# The minimum direct gap of WSe2 (P6_3/mmc) as a function of number of layers

Calculations with vdW-DF-C09, run in SIESTA, were set up to find the number of layers at which the minimum direct gap of WSe2 (P6_3/mmc) reached 1.597 eV, give or take 0.004 eV. Before these calculations, the crystal structures had been relaxed with rev-vdW-DF2. Only a fixed set of settings was available for the simulations: 1, 2, 3 and 5 layers.

A first calculation at 1 layer yielded 1.670 eV. An extreme setting opened the search and produced a value above the target. The next step therefore went the only way left, to 3 layers, where the result was 1.595 eV. With that, the target of 1.597 eV was met, and the search stopped.